## Search among phosphorus-doped crystals for a target substitution energy

To identify which of 13 phosphorus-doped crystals had a substitution energy of 1.76 eV within 0.20 eV, the candidates were calculated individually with MACE-MPA-0 in MACE. The following table records the change in volume per atom of the candidates, taken from calculations made earlier.

```
candidate,crystal structure,defect,change in volume (%)
Sc3InO,Pm-3m,"P-doped, cell of 35 atoms",3.91
SiGe,Pm,"P-doped, cell of 32 atoms",-0.69
ZrTiN2,P4/mmm,"P-doped, cell of 32 atoms",2.40
HfSeS,R3m,"P-doped, cell of 24 atoms",0.14
HfC,rock salt,"P-doped, cell of 32 atoms",2.25
Si2SnC3,Cm,"P-doped, cell of 24 atoms",0.02
SnO2,P4_2/mnm,"P-doped, cell of 24 atoms",5.72
Ta4N5,I4/m,"P-doped, cell of 36 atoms",1.66
MnS,R-3m,"P-doped, cell of 28 atoms",-1.14
Cd2HgTeS2,P3m1,"P-doped, cell of 24 atoms",-0.26
Si3Ge,P-4m2,"P-doped, cell of 32 atoms",-1.23
InCuO2,R-3m,"P-doped, cell of 28 atoms",3.81
Si3Sn,R3m,"P-doped, +3% biaxial strain in the (0001) plane, cell of 28 atoms",-0.30
```

The choice of candidates was guided by earlier results for phosphorus-doped crystals, in which the substitution energy was mostly higher where the change in volume per atom was larger. For P-doped SnO2, the first candidate, the calculated substitution energy was 6.43 eV. To lower the result, a candidate with a smaller change in volume per atom was selected, namely P-doped Si2SnC3 (0.02 %). It gave 1.43 eV. A linear estimate based on the last two results gave a change in volume per atom of about 0.40 %. The candidate P-doped HfSeS, with 0.14 %, was closest and resulted in 1.86 eV. The crystal was therefore the one sought, and the search concluded.